We want the biaxial strain in the (0001) plane that brings the mean nearest-neighbour distance of GaAlN2 (P3m1) to 1.936 Å, give or take 0.002 Å. Calculations with PBE, run in VASP 6.6.1, are used to find it. For reference, the available settings are -3, -1.5, 0, +1.5 and +3 %, and no others.

We begin at 0 %, which gives 1.926 Å.
Because stretching a crystal usually moves its atoms apart, and the current value is too low, +3 % is the setting to try next. It gives 1.946 Å.
By a linear estimate the target sits at about +1.5 %, so the next run is at the nearest available setting, +1.5 %. Result: 1.936 Å.
With 1.936 Å at +1.5 %, the target of 1.936 Å is met, and the search ends after three runs.